## Finding the biaxial strain in the (0001) plane that gives Al3GaO6 (R-3) a chosen volume per atom

The aim is to find the biaxial strain in the (0001) plane at which the volume per atom of Al3GaO6 (R-3) reaches 8.739 Å³, within 0.030 Å³. Calculations with PBEsol in VASP answer this. The calculations are available only at the following settings: -2, -1, 0, +1 and +2 %.

A first calculation is made at 0 %. It yields 8.854 Å³.

The last result was too high. The correction follows from the fact that stretching a crystal usually gives it more volume. The next run was made at −2 %. This gave 8.603 Å³.

A linear estimate puts the target at roughly −0.9 %. The nearest setting, −1 %, gives 8.728 Å³.

The result meets the target of 8.739 Å³ within the tolerance. No further run is needed, and the search ends after three runs.